Biaxial strain in the (0001) plane as a control on the in-plane stress of V2AlC (P6_3/mmc)

For V2AlC (P6_3/mmc), we search for the biaxial strain in the (0001) plane that yields an in-plane stress of 6.876 GPa within 0.700 GPa, running r2SCAN calculations in GPAW. Only the settings -2, -1, +1 and +2 % enter the calculations, so the answer must come from among them.

The first run, at −1 %, gives −3.821 GPa. The current result is too low, and more stretching needs more tensile stress. The next run therefore uses +2 % and yields 6.635 GPa. This is within the tolerance of the target value, so the search ends.